This search goes through 9 crystals that contain niobium looking for a volume per atom of 14.850 Å³ (tolerance 0.100 Å³). Each candidate is calculated on its own, using MACE-MPA-0+D3(BJ) in MACE.

For guidance, the mean atomic mass of each candidate, already known:

| candidate | structure | mean atomic mass (u) |
|---|---|---|
| YNbO4 | P-4m2 | 41.0 |
| YNbO4 | I-4m2 | 41.0 |
| Li4TaNb3O12 | R3 | 34.0 |
| BaNaTiNbO6 | F-43m | 39.7 |
| NbBiO4 | P-4m2 | 61.0 |
| K2TaNbO6 | R3m | 44.8 |
| La3NbO7 | Cmcm | 56.5 |
| NbCu3Se2S2 | Cmm2 | 63.2 |
| Li2TaNbO6 | Pmm2 | 38.4 |

The choice is guided by earlier results for crystals that contain niobium, where a higher mean atomic mass mostly came with a larger volume per atom.

The first run is K2TaNbO6, giving 13.082 Å³. Below target. Next is La3NbO7, with a higher mean atomic mass (56.5 u). Result: 14.893 Å³. That settles it: this is the crystal we were looking for.